For Nb2AsC (P6_3/mmc), the biaxial strain in the (0001) plane is varied until the mean nearest-neighbour distance comes to 2.3446 Å within 0.0010 Å, with each run calculated by MACE-MPA-0 in MACE. At present, the calculations can be carried out at -1.5, -0.75, 0, +0.75 and +1.5 % only.

At 0 %, the first result is 2.3547 Å. At present the value is too high. Physics tells us that stretching a crystal usually moves its atoms apart, so -0.75 % comes next. Its result is 2.3495 Å.

Following a linear estimate from the last two results, the target lies near -1.46 %, so the next run is at -1.5 %. It gives 2.3447 Å. This meets the target: at -1.5 % the value is 2.3447 Å, after three runs.